At which biaxial strain in the (010) plane does the band gap of ZrTi3O8 (P2/m) come to 2.035 eV, give or take 0.005 eV? We answer this with PBEsol runs in Quantum ESPRESSO. The available settings are limited to -3, -2, -1 and 0 %, and the answer must be sought among these.

At 0 % the first run comes out at 1.989 eV. First run was at the edge of the available settings, and the value fell short. That leaves only settings on one side to try. Running -1 % next: 2.006 eV. The linear estimate says about -2.7 %. We ran the nearest available setting, -3 %, and got 2.080 eV. A straight line through the last two runs hits the target at about -1.8 %. The nearest available setting is -2 %, which gives 2.038 eV. That matches 2.035 eV within the tolerance. Search finished.